For SiGeP2O (P2_1), the biaxial strain in the (010) plane was sought at which the minimum direct gap equals 1.600 eV to within 0.006 eV, using SIESTA with BLYP. All structures were relaxed beforehand with r2SCAN, and these geometries were kept for the present calculations. Runs can be carried out at 0, +0.5, +1 and +1.5 % and at no other settings.

An initial calculation at 0 % resulted in 1.521 eV. The first run was made at the extreme end of the available settings, and its result was too low. Only settings on one side therefore remain, and +0.5 % was taken next. It gave 1.564 eV. Joining the last two results by a straight line puts the target at roughly +0.92 %. At +1 %, the nearest available setting, the result was 1.603 eV. This is within the tolerance of the target, and the search was ended after three runs.